## Finding the pressure that gives NbB2 (P6/mmm) a target c-axis phonon-limited resistivity at 300 K

The task is to find the pressure at which NbB2 (P6/mmm) has a c-axis phonon-limited resistivity at 300 K of 9.35 μΩ cm, to within 0.06 μΩ cm. The calculations use r2SCAN in the unnamed plane-wave code. Keep in mind that runs are possible only at 0, 2, 4 and 6 GPa.

Our first calculation is at 0 GPa. It gives 9.77 μΩ cm.
The first run used a setting at one end of the range, and its value came out too high. That leaves only settings on one side, so the next run uses 4 GPa, which gives 9.00 μΩ cm.
Fitting a straight line through the last two results gives about 2.2 GPa. The next run is at 2 GPa, as close as we can get, and it gives 9.37 μΩ cm.
Since this lies within the tolerance, we stop here.